Among 10 crystals of space group R-3m that contain germanium, the aim is to find one whose minimum direct gap equals 0.828 eV to within 0.100 eV. Candidates are calculated one after another with PBE in GPAW 26.7.0.

The volume per atom of the candidates, as obtained in earlier calculations, is summarised in the following table.

```
candidate  volume per atom (Å³)
GeSnTe2                  29.730
ZnGeN2                    9.806
Hf5GeN8                  13.026
BaGeF6                   14.643
SiGe5N8                   9.976
Mg4SiGe                  21.730
Zr3Ge3N8                 12.084
MgGeN2                    9.705
Si5GeN8                   8.795
Ge2TeSe                  24.707
```

Among crystals of space group R-3m that contain germanium, a larger volume per atom mostly goes with a smaller value of minimum direct gap, according to earlier results. The search makes use of this.

The search starts with GeSnTe2, whose minimum direct gap comes out as 0.275 eV. Too low a value calls for a smaller volume per atom, so Ge2TeSe (24.707 Å³) follows. It gives 0.279 eV. This result is too low, so the next candidate has a smaller volume per atom: Mg4SiGe, with 21.730 Å³. It gives 0.882 eV. This crystal fulfils the condition, which concludes the search.